For AlN (single layer), the biaxial strain in its plane giving an electron affinity of 2.775 eV, to within 0.010 eV, was sought through a series of calculations with rev-vdW-DF2 in VASP 6.6.1. The runs were restricted to the following settings: -1.6, -0.8, 0, +0.8 and +1.6 %.

The first run, at 0 %, gave 2.720 eV.
The result fell short of the target, but one run alone did not indicate the direction. A second run at +1.6 % gave 2.837 eV.
A linear estimate from the last two runs gave about +0.75 %, and the calculation was therefore made at +0.8 %, the nearest setting, yielding 2.776 eV.
The target of 2.775 eV was thereby met within the tolerance, and the search ended after three runs.